Screening crystals of four elements by maximum zone-centre phonon frequency without LO shift

Which of 13 crystals of four elements has a maximum zone-centre phonon frequency without LO shift of 659.6 cm⁻¹, to within 20.0 cm⁻¹? The maximum zone-centre phonon frequency without LO shift is calculated for one candidate at a time, with PBEsol in the unnamed code.

For each candidate the bulk modulus is known from earlier work, and the values are shown below.

```
candidate,structure,bulk modulus (GPa)
YSc2InN4,I-4m2,188
ZrV2CN2,Imm2,282
In6SbAs3P2,P3m1,56
Ga6SbAsP4,Cm,75
Ta2NbCN2,P3m1,333
Ba3TiSn2O9,P-3m1,161
Cs2Pb2I3Br3,Pmmm,19
TiTaAlRu,P4mm,160
LaYTa2O8,C2,152
Mg2GaCuSe4,I-42m,57
Zr3Mo3C2N4,P-3m1,274
Zn2Cd3Hg3Se8,Cmm2,55
Hf2SiSnO8,Immm,221
```

For crystals of four elements, previous calculations suggest that the bulk modulus and the maximum zone-centre phonon frequency without LO shift tend to rise together. We choose the next candidate on that basis.

The first candidate is Zn2Cd3Hg3Se8, whose maximum zone-centre phonon frequency without LO shift comes out at 210.8 cm⁻¹. Since the value is too low, we try Zr3Mo3C2N4, whose bulk modulus is higher at 274 GPa. The result is 612.5 cm⁻¹. A linear estimate from the last two results suggests a bulk modulus of about 300 GPa. Among those left, ZrV2CN2 is nearest, with 282 GPa. Its result is 668.7 cm⁻¹. The target of 659.6 cm⁻¹ is met within the tolerance, so this is the crystal we wanted.